We want to find, among 9 crystals of space group R-3m that contain platinum, one with a bulk modulus of 215.08 GPa give or take 8.00 GPa. Each candidate is calculated in turn using MACE with MACE-MPA-0. For reference, the candidates and their formation energies from earlier calculations are:

```
candidate,formation energy (eV/atom)
Zr2FePt3,-0.7376
FeNi2Pt2,-0.0488
CoPt,-0.0362
Cu4Pt,-0.0542
Ni3PtSi8,-0.3479
Pd2Pt3,-0.0318
Pt3Ru2,-0.0166
CsPt2S3,-0.7139
RbPt2S3,-0.6878
```

The search draws on a trend seen in earlier results for crystals of space group R-3m that contain platinum: a higher formation energy mostly comes with a higher bulk modulus.

For Pt3Ru2, the first candidate, we get 279.48 GPa.

Too high, so we pick a candidate with a lower formation energy. Ni3PtSi8 has -0.3479 eV/atom and gives 151.45 GPa.

Since we fell short, the next choice is Cu4Pt, with a higher formation energy of -0.0542 eV/atom. Its result is 156.87 GPa.

Below target. Going to a higher formation energy, we calculate Pd2Pt3 (-0.0318 eV/atom) and get 213.14 GPa.

This crystal meets the target within the tolerance. The search took four runs in total.